### Tuning the band gap of YScNb2O8 (P2) through the biaxial strain in the (001) plane

At which biaxial strain in the (001) plane does YScNb2O8 (P2) reach a band gap of 3.29 eV, within 0.01 eV? This is answered with PBEsol calculations in VASP. Only the settings -1.5, -0.75, 0, +0.75 and +1.5 % are available for calculation.

The first run, at 0 %, gives 3.35 eV. This is above the target. Since one run gives no direction, a second is made at +0.75 %. The result is 3.42 eV. Drawing a straight line through the last two runs gives about −0.64 %. At −0.75 %, the nearest available setting, the result is 3.29 eV. The deviation from 3.29 eV is within the tolerance. In total, the search took three runs.

The table below summarizes the runs described above in their original sequence.

```
strain (%)  band gap (eV)
0                    3.35
0.75                 3.42
−0.75                3.29
```